# Dependence of the transverse speed of sound of Mo (bcc) on share of Mo replaced by Ta

At what share of Mo replaced by Ta does Mo (bcc) have a transverse speed of sound of 3.5 km/s, within 0.1 km/s? Calculations with PBEsol in VASP 6.6.1 answer this. The data cover the settings 0, 25, 50, 75 and 100 % and no others.

The search begins at 100 %, with a result of 2.0 km/s. Too low a value at the very first setting, which lies at one end of the range, leaves settings on one side only. Of these, 75 % is tried next and gives 2.1 km/s. A further step in the same direction, to 50 %, returns 2.5 km/s. Moving further in the same direction, to 25 %, gives 3.1 km/s. The last two runs, joined by a straight line, point to roughly 8 %. 0 % is the closest setting available and yields 3.5 km/s. The search is complete after five runs, since the result lies within the tolerance.